A crystal with a set shear modulus, chosen from crystals of space group R3m that contain nitrogen

Among 12 crystals of space group R3m that contain nitrogen, the aim is to find a crystal with a shear modulus of 19.9 GPa, within 4.0 GPa. The calculations use PET-MAD-S 1.6 in UPET 0.3.1 and treat one candidate at a time.

Earlier calculations give the following volume per atom for each of the candidates.

| candidate | volume per atom (Å³) |
|---|---|
| AlGa4N5 | 11.2 |
| TiTa2NbN4 | 10.5 |
| Ga3InSb2N2 | 20.5 |
| ScAl2GaN4 | 9.3 |
| YAlGa2N4 | 10.4 |
| B5As2P2N | 11.4 |
| Al2PN | 14.9 |
| YScAl2N4 | 10.6 |
| TiAlN2 | 11.3 |
| B5PN4 | 6.8 |
| Ti3V2CN4 | 9.3 |
| Si2PbN4 | 10.9 |

Since earlier results for crystals of space group R3m that contain nitrogen show that those with a larger volume per atom mostly have a lower shear modulus, the volume per atom of each candidate offered a guide to where its shear modulus would lie. The search starts with AlGa4N5, which gives a shear modulus of 114.8 GPa. The result lies above the target. The next candidate therefore has a larger volume per atom: Al2PN, at 14.9 Å³, which gives 68.6 GPa. With the value too high, a candidate with a larger volume per atom follows. Ga3InSb2N2, whose volume per atom is 20.5 Å³, gives 22.4 GPa. This is the crystal sought, since its result meets the target of 19.9 GPa.